Finding a given formation energy among crystals that contain titanium

Among 12 crystals that contain titanium, the aim is one with a formation energy of −3.203 eV/atom, within 0.100 eV/atom. Candidates are calculated one after another with PBEsol in the unnamed plane-wave code.

For each candidate, the volume per atom is known from previous calculations:

```
candidate    structure  volume per atom (Å³)
TiCoIr2           P4mm                  13.5
Ti4VC5            R-3m                   9.6
TiAl2Ag          P-6m2                  16.1
TiTaSi2Ge2        F222                  14.8
ZrTi2WSi4        I-4m2                  16.5
Ti2Pb3O7        I4/mmm                  13.1
Sr2TiPtO6         I4/m                  11.9
TiTaC             Imma                  13.2
HfTiGe             R3m                  19.2
Ca2ZrTiO6       P4/mmm                  12.5
Sr3ZrTiRuO9       P3m1                  12.5
TiAlWC          P6_3mc                  13.1
```

The choice of candidates rests on earlier results for crystals that contain titanium: those with a larger volume per atom mostly have a higher formation energy.

1. The first candidate is HfTiGe, with a formation energy of −0.199 eV/atom.
2. Since the value is too high, the next choice is Ca2ZrTiO6, whose volume per atom is smaller at 12.5 Å³. The result is −3.164 eV/atom.

So this crystal is the one that was wanted, and no further candidates need to be checked.